Screening crystals of space group C2/m by band gap

Calculations with HSE06 in VASP 6.6.1 are used to find which of 10 crystals of space group C2/m has a band gap of 4.5 eV, within 0.1 eV. They are made for one candidate at a time. All crystal structures were first relaxed with a different method, namely PBE, and then used in these calculations.

For every candidate the mean atomic mass is already known, and the table below lists it.

| candidate | mean atomic mass (u) |
|---|---|
| LaMg2TaO6 | 46.45 |
| Mg2As2O7 | 28.22 |
| Si2Sn | 58.29 |
| Ge3Sn2Te5 | 109.33 |
| YScIn2N4 | 52.44 |
| MnH4Br2O2 | 27.86 |
| NaLi2Bi3S6 | 71.35 |
| ZrTi3O8 | 30.23 |
| Pb5TeS4 | 129.18 |
| Pb5Te4Se | 162.54 |

For crystals of space group C2/m, previous results indicate that the mean atomic mass and the band gap tend to move in opposite directions, those with a higher mean atomic mass mostly having a smaller band gap. We use this to pick candidates.

Starting with Si2Sn, we find a band gap of 0.9 eV.

Too low. Following the rule of thumb, we choose MnH4Br2O2, whose mean atomic mass of 27.86 u is lower, and find 4.5 eV.

This crystal satisfies the search, which ends here after two runs.